## Searching among crystals that contain lead for a target shear modulus

Among 9 crystals that contain lead, one is sought with a shear modulus of 19.97 GPa, within 0.40 GPa. Since each shear modulus must be calculated with PET-OMAD-S in UPET, the candidates are taken one by one. Values of the volume per atom from earlier calculations are available for all candidates and are listed below.

```
candidate  structure  volume per atom (Å³)
GePb3Se4       Pm-3m                26.919
MgPb3Se4       Pm-3m                26.810
Ge7Pb3           R3m                28.075
SrPb            Cmcm                35.399
LaAgPb2       P4/nmm                26.716
MgSnPbSe3       P3m1                25.035
SiSnPb            Cm                31.053
CaPb2BiAs       P3m1                31.424
Y6GaPbB2      P4/mmm                24.288
```

Among crystals that contain lead, a larger volume per atom has mostly been found together with a lower shear modulus in earlier results. The search makes use of this.

The search opens with SiSnPb. Its shear modulus is 18.32 GPa. The value is below the target, which points to a smaller volume per atom. Accordingly, GePb3Se4 (volume per atom 26.919 Å³) is calculated and gives 23.44 GPa. The result exceeds the target. The next candidate therefore has a larger volume per atom: Ge7Pb3 (28.075 Å³), which gives 19.93 GPa. This crystal is therefore the one that was sought, and the search ends here.